At which pressure does the density of V2MnO6 (C2/m) reach 3.400 g/cm³, within 0.060 g/cm³? Calculations with PBE in GPAW 26.7.0 can answer this. Runs were possible at a fixed set of settings only. These were 0, 4, 8, 12 and 16 GPa.

At 4 GPa, the calculation gives 4.232 g/cm³. The search tries 0 GPa next and gets 3.415 g/cm³. The reason for this choice is simple. The value was too high, and pressure raises the density. This is close enough to the target of 3.400 g/cm³. The search stops after two runs.